For TiO2 (Pbca), the volume per atom should reach 10.927 Å³, within 0.006 Å³. The strain along [001] under uniaxial stress needed is found with PBE in VASP. Calculations are available only at -3, -2, -1 and 0 %.

A first run at 0 % yields 11.004 Å³. The value so far is too high. Since stretching a crystal usually gives it more volume, the next setting is -1 %, which gives 10.963 Å³.

By a straight line through the last two points the target lies at about -1.9 %. The run at -2 %, nearest to it, gives 10.923 Å³. This is within the tolerance, so the search ends after three runs.